**Selecting among crystals with the Heusler structure by minimum optical phonon frequency**

The aim is to find, among 12 crystals with the Heusler structure, a crystal whose minimum optical phonon frequency comes to 52 cm⁻¹ within 7 cm⁻¹. The minimum optical phonon frequency of one candidate at a time is calculated with r2SCAN in VASP.

Earlier calculations supply the volume per atom of the candidates, and the table below gathers these values.

\begin{tabular}{lr}
\hline
candidate & volume per atom (Å³) \\
\hline
MgAlIr2 & 13.899 \\
TaAlFe2 & 12.618 \\
Ca2AgSb & 26.769 \\
AlGaCo2 & 11.344 \\
Ba2AgSb & 36.060 \\
ScInPt2 & 17.613 \\
Ru2SiAs & 13.417 \\
MgIr2Si & 13.371 \\
TiCo2Ge & 12.230 \\
Mg2AgSb & 21.243 \\
KAg2Sb & 23.618 \\
Ni2SiGe & 11.803 \\
\hline
\end{tabular}

Since earlier results for crystals with the Heusler structure show that those with a larger volume per atom mostly have a lower minimum optical phonon frequency, the volume per atom served as a guide in choosing the next candidate.

The search starts with AlGaCo2, whose minimum optical phonon frequency comes out at 243 cm⁻¹.

Since the value lies above the target, the search moves to a larger volume per atom and takes Ca2AgSb (26.769 Å³), which yields 63 cm⁻¹.

The result is too high. A crystal with a larger volume per atom is chosen next, namely Ba2AgSb, with 36.060 Å³, and the calculation gives 56 cm⁻¹.

That result matches the target of 52 cm⁻¹, so this crystal is the one that was sought.